The question here is at which pressure the volume per atom of MoN (P6_3/mmc) reaches 9.98 Å³, to within 0.02 Å³. We answer it with PBE calculations in VASP. Runs were not possible at arbitrary settings. We could use 0, 4, 8 and 12 GPa and no others.

At 12 GPa, the starting point, the calculation yields 9.79 Å³. The result so far is too low. Since pressure lowers the volume per atom, the next setting should lie on the side that corrects this, so we ran 4 GPa, which gave 9.99 Å³. The value is within the tolerance, which completes the search after two runs. An interpolation between the runs suggests that about 4.40 GPa would give exactly 9.98 Å³.